Locating the pressure that yields a desired static permittivity for ZrGeO4 (I-4m2)

For ZrGeO4 (I-4m2), we vary the pressure until the static permittivity matches 12.5 to within 0.1, calculated with PBEsol in VASP 6.6.1. No setting other than 0, 2, 4, 6 and 8 GPa can be sampled.

Starting from 0 GPa, the calculation gives 13.2. The first run used a setting at one end of the available range and gave a value above the target, so only settings on one side remain. The next run, at 2 GPa, gives 12.8.

A linear estimate from the last two points places the target near 3.5 GPa. We run the closest setting, 4 GPa, and obtain 12.5. The result is close enough to the target of 12.5, so no further runs are needed.

The complete sequence of runs is given in the table below.

```
pressure (GPa),static relative permittivity
0,13.2
2,12.8
4,12.5
```